### The minimum direct gap of crystals of space group Cm and a search for a target value

Using VASP with r2SCAN, the minimum direct gap is calculated for one candidate at a time, to find which of 11 crystals of space group Cm has a value of 2.87 eV, within 0.10 eV. The table below lists the formation energy of each candidate, taken from earlier calculations.

| candidate | formation energy (eV/atom) |
|---|---|
| Zn2CdHgS4 | -0.70 |
| Y2SiGeO7 | -3.21 |
| MgSiO3 | -2.75 |
| AlGaIn2Sb4 | -0.24 |
| MgNbVO6 | -2.82 |
| ScInC3N6 | -0.42 |
| Sc2AlGaS6 | -1.51 |
| MgVPO6 | -2.55 |
| MgZnCd2S4 | -1.04 |
| LaLu5Al2O12 | -3.72 |
| AlGa2InP4 | -0.51 |

Earlier results for crystals of space group Cm show that those with a higher formation energy mostly have a lower value of the minimum direct gap. This was used to guide the choice of candidates.

The first calculation is for MgZnCd2S4 and gives 2.16 eV. The value is too low. The next choice is therefore MgVPO6, which has a lower formation energy of -2.55 eV/atom, and its result is 2.51 eV. The result lies below the target, so MgSiO3 is tried next, as its formation energy is lower (-2.75 eV/atom). It gives 2.11 eV. Against the rule of thumb, MgSiO3 gives a value further from the target. So the formation energy is only a rough guide, and more candidates are tried. Since the result is below the target, a crystal with a lower formation energy is chosen next. This is Y2SiGeO7, whose formation energy is -3.21 eV/atom, and it gives 5.11 eV. The last two results give a straight line. The target lies at a formation energy of about -2.87 eV/atom. Of the candidates left, MgNbVO6 is closest (-2.82 eV/atom). It gives 2.83 eV. With this value inside the tolerance, this crystal is the one that was looked for.